**Finding the biaxial strain in the (100) plane that gives ZrHfCo4Si4 (C2/m) a prescribed volume per atom**

Calculations with PET-OMAD-S in UPET 0.3.1 are used to determine the biaxial strain in the (100) plane at which the volume per atom of ZrHfCo4Si4 (C2/m) equals 13.215 Å³, within 0.020 Å³. Calculations can be carried out at the following settings only: -1, 0, +1 and +2 %.

First, the calculation is carried out at -1 %. The result is 12.903 Å³.

The next setting is fixed by the observation that stretching a crystal usually gives it more volume. As the present value is too low, the run is made at +1 %. It gives 13.222 Å³. The result agrees with the target within the tolerance, so the search is stopped after two runs.